Screening crystals that contain tin for a target band gap

I am looking for a crystal among 13 crystals that contain tin whose band gap is 1.94 eV, give or take 0.20 eV. Each candidate is calculated separately with G0W0@PBE in VASP. The geometries come from an earlier relaxation with r2SCAN. I start from the mean atomic mass, which is available for all candidates:

```
candidate             mean atomic mass (u)
SnC (P3m1)                            65.4
HfZn2SnO6 (R3)                        52.4
Si5SnC6 (C2)                          27.6
Ba2TiSnO6 (P4mm)                      53.7
SnTe (P6_3/mmc)                      123.2
Mg2Sn (antifluorite)                  55.8
SrSnB2O6 (R-3)                        32.4
YVNi2Sn2 (R3m)                        82.4
ZrSn2PbO6 (Fm-3m)                     63.2
SiGe2SnO8 (P-1)                       35.0
HfSnO4 (Pnc2)                         60.2
ZnGe2SnO7 (C2)                        40.1
SnCN2 (R-3m)                          39.7
```

Earlier results for crystals that contain tin show that those with a higher mean atomic mass mostly have a smaller band gap. This relation guides the choice among the candidates.

Starting with YVNi2Sn2, I obtain a band gap of 0.60 eV. The value lies below the target, which points to a lower mean atomic mass. The next candidate is ZrSn2PbO6, with 63.2 u, and it yields 2.24 eV. A straight line through the last two results puts the target at a mean atomic mass of about 66.7 u. Of the remaining candidates, SnC comes nearest (65.4 u), and it gives 1.28 eV. I am closing this search without a match after three runs. To reach 1.94 eV, the results and the search rule put the required mean atomic mass between 63.2 u and 65.4 u, and I have no untried candidate in that interval. The nearest result came from ZrSn2PbO6, with 2.24 eV.